Screening crystals that contain hafnium by electronic permittivity

Using PBE in Quantum ESPRESSO 7.5, we calculate the electronic permittivity of 11 crystals that contain hafnium one at a time until one reaches 4.33, within 0.10.

Previous calculations supply the band gap for all candidates, which the table shows.

```
candidate  structure  band gap (eV)
Zr2HfTiO8       Cmmm           2.52
HfTiO4       P-42_1m           2.29
ZrHfSi2O8      I-4m2           4.68
HfSi3O8         C2/m           3.50
HfSn3O8         Cmmm           1.61
Ba2HfTiO6      Fm-3m           2.43
Zr2HfTiO8      I-42m           3.44
CsRbHfCl6      F-43m           4.22
HfO2          Pca2_1           4.42
Li2HfF6        P-31m           7.65
CsRbHfF6        P3m1           7.14
```

Earlier results on crystals that contain hafnium point to a trend: where the band gap is larger, the electronic permittivity is mostly lower. This trend guides the choice.

The first candidate is Ba2HfTiO6. It gives 5.44.

That is too high, so we turn to a crystal with a larger band gap: HfO2, with 4.42 eV. It gives 4.89.

We fit a straight line to the last two results and read off a band gap of about 6.45 eV. Next is CsRbHfF6, whose band gap of 7.14 eV is closest. It gives 2.16.

A straight line through the last two results puts the target at a band gap of about 4.98 eV. Of the candidates left, ZrHfSi2O8 comes nearest (4.68 eV), and it gives 4.02.

After four runs, we stop the search. The rule and the results point to a band gap between 4.42 eV and 4.68 eV, and no candidate we have not yet tried lies in that window. ZrHfSi2O8 comes closest, with 4.02.